Finding a crystal with a chosen Young's modulus among crystals of the WC type

Which of 10 crystals of the WC type has a Young's modulus of 136 GPa, within 9 GPa? We calculate the Young's modulus for one candidate at a time. Each run uses PET-OMAD-S in UPET. The formation energy of each candidate was calculated earlier. The next table gives these values.

| candidate | formation energy (eV/atom) |
|---|---|
| CuIr | 0.100 |
| LiIr | -0.177 |
| PdIr | 0.154 |
| YNb | 0.483 |
| AuPt | 0.054 |
| GaP | 0.074 |
| CuRu | 0.317 |
| NbAs | -0.741 |
| TaN | -1.356 |
| ZrN | -1.572 |

The choice is guided by earlier results for crystals of the WC type. In those, the formation energy and the Young's modulus mostly move in opposite directions. A higher formation energy therefore points to a lower Young's modulus.

We begin with NbAs, which gives 219 GPa.

The result is above the target. The next candidate should have a higher formation energy. We take AuPt, whose formation energy is 0.054 eV/atom. It gives 131 GPa.

This crystal meets the tolerance. The search ends after two runs.